## Finding a target band gap among crystals of space group C2/m

Goal: among 12 crystals of space group C2/m, find one with a band gap of 2.820 eV within 0.100 eV. Each candidate is calculated in turn with HSEsol using VASP. Geometries come from an earlier relaxation with PBE.

For guidance, the known mean atomic mass of each candidate appears in the following table.

\begin{tabular}{lr}
\hline
candidate & mean atomic mass (u) \\
\hline
Sc2Si2O7 & 23.46 \\
Si2Sn & 58.29 \\
HfSi3O8 & 32.56 \\
ZrSi3O8 & 25.29 \\
TiSi3O8 & 21.68 \\
CaV2O6 & 26.44 \\
HfGe3O8 & 43.70 \\
MnH4Cl2O2 & 17.99 \\
Si3SnO8 & 27.58 \\
AlInAg2O4 & 52.69 \\
Hf3SiO8 & 57.63 \\
TaVO5 & 44.56 \\
\hline
\end{tabular}

The choice is guided by earlier results for crystals of space group C2/m: where the mean atomic mass is higher, the band gap is mostly smaller. First up: AlInAg2O4, with a band gap of 2.073 eV. Too low. Turning to a lower mean atomic mass, the next candidate is TaVO5 (44.56 u), which gives 2.817 eV. That matches the target of 2.820 eV, so this is the crystal the search was looking for. Total: two runs.